The aim is to find, among 10 crystals of space group Cm that contain selenium, one with a shear modulus of 7.72 GPa (tolerance 0.50 GPa). Candidates are calculated one by one using SevenNet-0 in SevenNet. For each candidate, the volume per atom is already known from earlier calculations and is given here.

| candidate | volume per atom (Å³) |
|---|---|
| Zn5Cd3Se3S5 | 23.610 |
| MgCd4Se2S3 | 21.526 |
| In2Se2S | 30.373 |
| NaYSeS | 24.594 |
| Al2Se2S | 24.656 |
| Hg5Se2S3 | 28.544 |
| Mg6Te3SeS2 | 28.892 |
| Ga2Se2S | 24.892 |
| Zn2PbTe2Se | 31.924 |
| K2Na3Ag3Se4 | 29.335 |

For crystals of space group Cm that contain selenium, earlier results link a larger volume per atom to a lower shear modulus in most cases, so candidates were chosen with this in mind.

First candidate: Ga2Se2S, 14.86 GPa. As the result exceeds the target, the next candidate has a larger volume per atom. K2Na3Ag3Se4 (29.335 Å³) yields 8.99 GPa. Draw a straight line through the last two results. It reaches the target near a volume per atom of 30.296 Å³. The closest remaining candidate is In2Se2S (30.373 Å³), and it gives 10.23 GPa. In2Se2S did not follow the expected tendency and moved away from the target, so volume per atom is only a partial guide. Further candidates follow. As the result exceeds the target, the next candidate has a larger volume per atom. Zn2PbTe2Se (31.924 Å³) yields 7.92 GPa. As this is close enough to the target of 7.72 GPa, no further crystals were examined.